# Pressure and the shortest interatomic distance of Ca (fcc)

At which pressure does the shortest interatomic distance of Ca (fcc) reach 3.94 Å, within 0.03 Å? We answer this with PBEsol calculations in the unnamed code. Runs are restricted to -2, -1, 0, 0.3, 0.7, 1.5, 3, 5 and 7.5 GPa, and no other settings can be requested.

At 0 GPa, the calculation gives 3.86 Å.

The value so far is too low. Since pressure usually brings the atoms closer together, the next setting is −1 GPa, which gives 3.94 Å. This matches the target of 3.94 Å within tolerance. The search stops after two runs.